Using the unnamed code at the r2SCAN level, we calculate the mean nearest-neighbour distance of 12 crystals that contain ruthenium one at a time until a value of 2.547 Å, within 0.020 Å, is found.

The table below lists the previously known mean atomic mass of each candidate.

<table>
<tr><th>candidate</th><th>structure</th><th>mean atomic mass (u)</th></tr>
<tr><td>PtRu5</td><td>R32</td><td>116.74</td></tr>
<tr><td>PtRuW2</td><td>Pmm2</td><td>165.96</td></tr>
<tr><td>Ca2LiRuO6</td><td>I4/m</td><td>28.42</td></tr>
<tr><td>Ti4Pt3RuSi8</td><td>Pm</td><td>68.90</td></tr>
<tr><td>VRuSi</td><td>half-Heusler</td><td>60.03</td></tr>
<tr><td>Ba2ZrRuO6</td><td>P4/mmm</td><td>56.29</td></tr>
<tr><td>TiNb3Ru5Mo</td><td>Pm</td><td>92.79</td></tr>
<tr><td>ScCd2Ru</td><td>Heusler</td><td>92.71</td></tr>
<tr><td>Zr3V2Ru3Si</td><td>P-6</td><td>78.54</td></tr>
<tr><td>ZrRuSi</td><td>P-62m</td><td>73.46</td></tr>
<tr><td>NiRuSi4</td><td>P4/mmm</td><td>45.35</td></tr>
<tr><td>Co2NiRuSi8</td><td>P2/m</td><td>41.86</td></tr>
</table>

Previous results for crystals that contain ruthenium reveal a positive correlation: those with a higher mean atomic mass mostly exhibit a larger mean nearest-neighbour distance. This informs the order of evaluation.

1. For the first candidate, Ti4Pt3RuSi8, the calculated mean nearest-neighbour distance is 2.455 Å.
2. The result is below the target, so Zr3V2Ru3Si, with a higher mean atomic mass of 78.54 u, is calculated next and gives 2.587 Å.
3. Joining the two most recent results with a straight line indicates a mean atomic mass of roughly 75.62 u. ZrRuSi, at 73.46 u, is the closest remaining choice and returns 2.578 Å.

On the basis of the results obtained and the rule guiding the search, the sought crystal is expected to have a mean atomic mass between 68.90 u and 73.46 u. None of the remaining untested candidates falls within this interval, and the search therefore ends without a match after three runs. The closest result was obtained for ZrRuSi, at 2.578 Å.